For GaInAs2 (R3m), the biaxial strain in the (0001) plane is varied until the minimum optical phonon frequency reaches 66.7 cm⁻¹ within 1.0 cm⁻¹. All runs use PBE in CP2K 2026.2. Runs are available only at the following settings: 0, +1.5, +3 and +4.5 %.

At 0 %, the first run yields 51.1 cm⁻¹. Only settings on one side of the first run remain, since that run sat at the end of the range and fell below the target. Running +1.5 % gives 58.7 cm⁻¹. The linear estimate from the last two runs is about +3.1 %. The run at +3 %, the closest available setting, gives 66.2 cm⁻¹. This is within the tolerance of the target, and the search ends after three runs.